Which of 15 crystals that contain silicon has a density of 3.33 g/cm³, within 0.20 g/cm³? The candidates were calculated one at a time with SevenNet-0 in SevenNet to answer this.

For every candidate, the table below gives the mean atomic mass, which was known beforehand.

```
candidate           mean atomic mass (u)
BaHfFe2Si2 (P4mm)                   80.6
Zr3HfSi4 (Pm)                       70.6
TiSi7C8 (P3m1)                      21.3
CeNi2Si2 (I4/mmm)                   62.7
Si3Ge4Sn (P-43m)                    61.7
SnGeSiC (Cm)                        57.9
Si3GeSn2C4 (P3m1)                   44.2
Si5GeP8 (Pm)                        32.9
Si7Ge3Sn2 (P3m1)                    54.3
Ta2V3Si (P6_3/mmc)                  90.5
Ni4Si3Ge (P2_1/m)                   49.0
Cd4SiSnO8 (C2/m)                    51.7
ZrSi2O6 (C2)                        27.0
Si2Ge3Pb (Imm2)                     80.2
Si2SnCO8 (C2)                       26.2
```

The choice of candidates was guided by a trend seen earlier for crystals that contain silicon: where the mean atomic mass is higher, the density is mostly higher as well. The first calculation, for Ni4Si3Ge, gives a density of 6.48 g/cm³. To bring the value down, the search moves to a lower mean atomic mass and takes TiSi7C8 (21.3 u), which gives 3.28 g/cm³. This is the crystal that was sought, and the search ends here.